Among 8 crystals that contain aluminium, I looked for one with a formation energy of -0.3481 eV/atom (within 0.0300 eV/atom), calculating candidates one by one with PBE in VASP.

From earlier calculations, the mean nearest-neighbour distance is already available for all candidates:

\begin{tabular}{lr}
\hline
candidate & mean nearest-neighbour distance (Å) \\
\hline
AlGaIn2Sb2As2 (Pm) & 2.6050 \\
ScAl3Ga2N6 (C2/m) & 2.0519 \\
AlGa3Sb2As2 (R3m) & 2.5539 \\
AlGa (R-3m) & 2.8554 \\
La2LuAlO6 (Pm) & 2.0332 \\
Al4CoNi2Ag (Pmmm) & 2.5171 \\
Cr2AlB2 (Cmmm) & 2.0241 \\
Al5Ga3SbP7 (Cm) & 2.3978 \\
\hline
\end{tabular}

As a guide, earlier results for crystals that contain aluminium suggest that a larger mean nearest-neighbour distance usually goes with a higher formation energy, and candidates are chosen on that basis.

The first candidate is ScAl3Ga2N6, with a calculated formation energy of -0.8836 eV/atom.

Too low, so Al5Ga3SbP7 was next, as its mean nearest-neighbour distance of 2.3978 Å is larger. The result was -0.4563 eV/atom.

A linear estimate from the last two points places the target near a mean nearest-neighbour distance of 2.4854 Å. The closest remaining candidate is Al4CoNi2Ag, at 2.5171 Å, which yielded -0.4467 eV/atom.

That is too low, so the next candidate should have a larger mean nearest-neighbour distance: AlGa3Sb2As2, at 2.5539 Å. It gave -0.2288 eV/atom.

After four runs, the search has not found a suitable crystal. The results and the guiding rule place the wanted mean nearest-neighbour distance between 2.5171 Å and 2.5539 Å, yet no candidate left to try lies in that interval. The nearest value came from Al4CoNi2Ag, with -0.4467 eV/atom.